One candidate at a time, rev-vdW-DF2 runs in VASP 6.6.1 look for a crystal among 14 crystals that contain tungsten with an effective hole mass of 1.567 mₑ, within 0.040 mₑ.

Earlier calculations give the minimum direct gap of each candidate:

```
candidate   structure  minimum direct gap (eV)
W2Mo2Se7S        P3m1                     0.77
VReW2S8          Imm2                     1.09
WMo3Te4Se4         Pm                     0.91
WMoTeSe3         C2/m                     1.05
WMo3Se8         P-6m2                     1.31
W2Te3Se          C2/m                     0.97
W3MoS8           Imm2                     1.52
W3MoTeSe7        P3m1                     0.99
WMoTe2S2           Cm                     1.13
W2Mo2Te7S          Cm                     0.79
WSiP2O8            Pm                     1.29
W4Te7S             Pm                     0.73
WTeSe          P6_3mc                     1.31
WMo3Se4S4          Pm                     1.06
```

Since a larger minimum direct gap has mostly meant a smaller effective hole mass for crystals that contain tungsten in earlier results, the next candidate is picked by its minimum direct gap.

Starting with WMoTeSe3, the calculated effective hole mass is 1.232 mₑ. The result is too low. Next comes WMo3Te4Se4, whose minimum direct gap is smaller (0.91 eV). It gives 1.579 mₑ. That matches the target of 1.567 mₑ, so this is the crystal sought, found after two runs.